The search looks among 10 crystals that contain zirconium for one with a maximum zone-centre phonon frequency without LO shift of 311.24 cm⁻¹, within 20.00 cm⁻¹. Each candidate is calculated in turn with SevenNet-l3i5 in SevenNet. For all candidates, the mean atomic mass is known in advance. The values are as follows.

| candidate | structure | mean atomic mass (u) |
|---|---|---|
| Zr3GaMo3Sn | R3 | 94 |
| ZrHf2TiS8 | I-4 | 63 |
| Zr2HfSiO8 | Pmm2 | 43 |
| SrZrAl2O6 | R32 | 33 |
| Zr2HfSiO8 | Pmmm | 43 |
| BaSrZrTiO6 | I-4 | 46 |
| ZrMo3CN3 | P3m1 | 54 |
| Sc3Zr2N3O4 | Immm | 35 |
| MgZr2O5 | Cmcm | 36 |
| Sr2ZrRuO6 | I4/m | 46 |

The search was guided by earlier results for crystals that contain zirconium. In these, the maximum zone-centre phonon frequency without LO shift is mostly lower where the mean atomic mass is higher. The first calculation, for SrZrAl2O6, gives 752.17 cm⁻¹. The result is above the target. So the next candidate has a higher mean atomic mass: ZrHf2TiS8, at 63 u. It gives 378.98 cm⁻¹. This exceeds the target. Zr3GaMo3Sn is chosen next, since its mean atomic mass of 94 u is higher. The result is 253.88 cm⁻¹. Of the values computed in three runs, the one for Zr3GaMo3Sn (253.88 cm⁻¹) came closest. By those results and the search rule, the wanted crystal should have a mean atomic mass between 63 u and 94 u. No untried candidate falls there, so the search ends without a result.